Search over strain along [001] under uniaxial stress for the target density of ZrTi7N4 (Amm2)

For ZrTi7N4 (Amm2), we vary the strain along [001] under uniaxial stress and calculate the density with PBE in the unnamed plane-wave code until it meets 5.239 g/cm³, within 0.005 g/cm³. We can run calculations only at -3, -2, -1 and 0 %.

Starting at 0 %, the calculation gives 5.177 g/cm³. The value so far is too low. Since stretching a crystal usually lowers its density, the search moves to -2 %, which gives 5.240 g/cm³. The target of 5.239 g/cm³ is met within the tolerance, so no further run is needed.